## Lattice parameter c of TiSi3C4 (P3m1) as a function of pressure

The aim was to find the pressure for which the lattice parameter c of TiSi3C4 (P3m1) equals 20.59 Å within 0.01 Å. All runs used PBEsol in VASP. Calculations are available only at the following settings: 0, 1.5, 3 and 4.5 GPa.

The first setting, 0 GPa, gives a value of 20.73 Å. Because pressure usually shortens the lattice parameters, a value that is too high indicates on which side the target lies. The next run was therefore made at 3 GPa and yielded 20.64 Å.

A straight line through the last two runs reaches the target at about 4.7 GPa. The nearest available setting, 4.5 GPa, gives 20.59 Å. At 4.5 GPa, the result of 20.59 Å lies within the tolerance, and the search ends after three runs.